We searched 10 crystals that contain aluminium for one with a band gap of 1.5 eV, within 0.1 eV. Each candidate was calculated in turn with PBE in the unnamed code.

For each candidate, the table gives the known mean atomic mass.

```
candidate      structure  mean atomic mass (u)
AlCo2Ni2Si7         Fmm2                    38
Al3GaIn2As6         P3m1                    69
Al5Ga4In3As12         P1                    69
GaAlAs2           Pmn2_1                    62
YAl2N3              Cmcm                    31
Al2GaAs2P           Imm2                    51
Y2ScAlO6           P-6m2                    35
Al2AsP                C2                    40
AlGaAg2Se4          Ama2                    79
Al2GaIn3As3P3       P31m                    65
```

We guided the choice by a trend seen in earlier results for crystals that contain aluminium. Those with a higher mean atomic mass mostly show a smaller band gap. We began with GaAlAs2, which gives 0.9 eV. The result falls short of the target. Al2AsP, with its lower mean atomic mass of 40 u, gives 1.4 eV. Al2AsP gives 1.4 eV, which meets the target of 1.5 eV. In total we made two runs.